The electron affinity of 12 films with (010) faces is calculated one candidate after another with PBE in GPAW, until one is within 0.1 eV of 1.1 eV. All structures used here had previously been relaxed with PBEsol. Values of the band gap from earlier calculations are available for the candidates and are summarised below.

```
candidate	crystal structure	film	band gap (eV)
YAl2InN4(010)	–	12 Å, Y at the surface	0.92
GeSnTe2(010)	Cm	8.6 Å	0.59
SiGeN2O(010)	Cc	5.6 Å	2.10
CaMgC2N4(010)	C2/m	3.4 Å	3.96
Mg2Zn2Te3S(010)	Cm	8.5 Å	2.30
ZnPbS2(010)	Cm	3.7 Å	2.56
CsCNO(010)	Pnma	9.6 Å	4.36
Ta2O5(010)	Cmmm	6.5 Å	1.74
V2SeO4(010)	–	12 Å, Se at the surface	0.75
Sc2Ge2Te3Se2(010)	Cm	5.7 Å	1.16
Bi3SbTe3Se3(010)	Cm	4.2 Å	1.33
Al3AsP2(010)	Imm2	11.8 Å	1.04
```

Among films with (010) faces, a larger band gap has mostly gone together with a smaller electron affinity in earlier results, and the choice was made accordingly.

The first calculation is for Mg2Zn2Te3S(010) and gives 3.3 eV. The value exceeds the target. Next is CsCNO(010), whose band gap is larger, at 4.36 eV. The result is 1.1 eV. Since the result agrees with 1.1 eV, this crystal is the one that was looked for.